Worked example: tuning the volume per atom of HfTaPd2Si4 (Pm) through the biaxial strain in the (100) plane

The task in this exercise is to find the biaxial strain in the (100) plane that brings the volume per atom of HfTaPd2Si4 (Pm) to 16.350 Å³, to within 0.030 Å³, using r2SCAN as implemented in GPAW 26.7.0. Calculations are available only at the following settings: -1, 0, +1 and +2 %.

Starting at 0 %, the calculation yields 15.952 Å³. So far the result is too low. We know that stretching a crystal usually gives it more volume. Following that, the next run uses +1 % and yields 16.146 Å³. Drawing a straight line through the last two points gives an estimate of about +2.1 %. We run the nearest setting, +2 %, and get 16.334 Å³. Since this result is within the tolerance of the target, no further run is needed.